Calculations with PBE, run in SIESTA 5.4.2, are used to find the biaxial strain in the (010) plane that gives In3Cu2Au2Sn (Pmm2) a density of 9.92 g/cm³ within 0.01 g/cm³. Only the settings -2, -1, 0, +1 and +2 % are available for runs.

The first run, at 0 %, gives 9.95 g/cm³. It is known that stretching a crystal usually lowers its density. With the current value too high, this points to +2 % as the next setting, which gives 9.87 g/cm³.

By a linear estimate from the last two runs, the target lies near +0.7 %. The closest available setting, +1 %, gives 9.92 g/cm³. The run at +1 % gives 9.92 g/cm³, which meets the target. Three runs were needed in total.

The following table gives every run described so far, in order of execution.

| strain (%) | density (g/cm³) |
|---|---|
| 0 | 9.95 |
| 2 | 9.87 |
| 1 | 9.92 |